At which pressure does the density of MoSnSeS3 (P3m1) reach 5.09 g/cm³, to within 0.03 g/cm³? Calculations with rVV10 in VASP 6.6.1 are used to find out. Only the settings 0, 1.5, 3 and 6 GPa are available for calculation.

Starting at 3 GPa, we obtain 5.23 g/cm³. As things stand the result is too high. We know that pressure raises the density, and this points towards 0 GPa. That setting gives 4.91 g/cm³. A straight line through the last two runs reaches the target at about 1.7 GPa. The nearest available setting is 1.5 GPa, which gives 5.09 g/cm³. The value lies inside the tolerance, so the search finishes with three runs.